To find a crystal among 9 crystals that contain lead with a maximum atomic spin moment of 2.394 μB (within 0.090 μB), candidates were calculated one after another at the LDA level using VASP. All calculations were carried out on structures that had been relaxed beforehand using PBEsol. Table entries below give the density of states near the Fermi level of each candidate as known from earlier calculations.

```
candidate,DOS within 0.2 eV of the Fermi level (states/eV per atom)
LaTiPb4 (P6/mmm),0.969
Ca2FePbO6 (I4/m),0.556
Fe3Co3Pb2C2 (P-4m2),0.908
Co3NiSiPb (P3m1),1.274
V2SnPbH2 (Pmm2),0.938
Sr2FePbO6 (I4/m),0.439
Ba2FePbO6 (Fm-3m),0.239
Fe3Co3Pb2C2 (Pmmm),0.808
Zr2FePbO6 (P4/mmm),0.521
```

Earlier results for crystals that contain lead show that those with a higher density of states near the Fermi level mostly have a smaller maximum atomic spin moment. This guides the choice among the candidates.

1. A first calculation for Co3NiSiPb gives 0.365 μB.
2. As the result is too low, Fe3Co3Pb2C2 (Pmmm) was taken next because of its lower density of states near the Fermi level, 0.808 states/eV per atom, and it gives 0.601 μB.
3. Being too low, this led us to a candidate with a lower density of states near the Fermi level, namely Ba2FePbO6 (0.239 states/eV per atom), for which the calculation gives 2.547 μB.
4. As the result is too high, Sr2FePbO6 was taken next because of its higher density of states near the Fermi level, 0.439 states/eV per atom, and it gives 2.387 μB.

The target of 2.394 μB is met by Sr2FePbO6, with 2.387 μB, after four runs.